### MgRh (CsCl type): finding the thickness of a film with (110) faces that gives the wanted density of states near the Fermi level

Using PBE in CP2K 2026.2, I searched for the thickness of a film with (110) faces at which MgRh (CsCl type) has a density of states near the Fermi level of 0.91 states/eV per atom, within 0.01 states/eV per atom. For the structures themselves, a prior relaxation with PBEsol was used. The available runs are at 6.5, 8.7, 10.9 and 13.1 Å, and computing at any other setting was not possible.

First try: 10.9 Å, which gives 0.83 states/eV per atom. To see which way to go from a value that is too low, a second run at 8.7 Å is needed. It gives 0.91 states/eV per atom. That meets the target: 8.7 Å gives 0.91 states/eV per atom, after two runs.